# Target minimum direct gap: a search over crystals of space group P4/mmm

Among 13 crystals of space group P4/mmm, which reaches a minimum direct gap of 3.583 eV to within 0.070 eV? Calculations with SIESTA at the PBE level, one crystal at a time, decide it. Below are the formation energies of the candidates, as found in earlier calculations.

| candidate | formation energy (eV/atom) |
|---|---|
| LuYAl2O6 | -3.287 |
| ZrHfPb2O6 | -2.527 |
| Tl2PdCl4 | -1.060 |
| HfTi2Pb3O9 | -2.505 |
| Mg2TiSnO6 | -2.058 |
| ZrHfGe2O6 | -2.145 |
| ZrHfSn2O6 | -2.411 |
| Sr2Hf3PbO9 | -3.163 |
| SrSi2PbO6 | -2.285 |
| ScNbPb2O6 | -2.407 |
| K2CdHgCl6 | -1.573 |
| BaTi2SnO6 | -2.767 |
| Ti2SiPbO6 | -2.201 |

Earlier results for crystals of space group P4/mmm show that those with a higher formation energy mostly have a smaller minimum direct gap, which guides the choice. We start with SrSi2PbO6, which gives 2.885 eV. Since the value is too low, we pick BaTi2SnO6 with its lower formation energy (-2.767 eV/atom) and obtain 1.598 eV. The result for BaTi2SnO6 moved away from the target, against the rule of thumb, so the formation energy is not all that counts. The search continues. Since the value is too low, we pick LuYAl2O6 with its lower formation energy (-3.287 eV/atom) and obtain 3.612 eV. The target, 3.583 eV, is met within tolerance, so the search ends with this crystal after three runs.